This search finds the biaxial strain in the (10-10) plane for which KNbO3 (R3m) reaches an electronic permittivity of 5.616, with a tolerance of 0.010. Runs use PBEsol in VASP. The answer must come from runs at -2, -1, 0, +1 and +2 %, since these are the only settings that can be computed.

Run 1 is at +1 %: 5.433. This is too low, and one run does not show which direction raises it. A second run at +2 % gives 5.252. From a straight line through the last two points, the target lies near 0.0 %. At 0 %, the nearest setting, the result is 5.548. The last step went the right way but not far enough. The next run, at -1 %, gives 5.612. With this result inside the tolerance, the search ends. It took four runs.